**Adjusting share of Sr replaced by Ba to reach a chosen volume per atom in SrCl2 (fluorite)**

This search varies the share of Sr replaced by Ba for SrCl2 (fluorite). The target volume per atom is 29.3 Å³, within 0.2 Å³. Each run is a calculation with LDA in SIESTA. Only the settings 0, 25, 50, 75 and 100 % can be computed.

At 50 %, the first run gives 28.4 Å³. The result lies below the target. A second run at 75 % is needed to find the direction. It gives 29.3 Å³. This is within the tolerance. The search ends.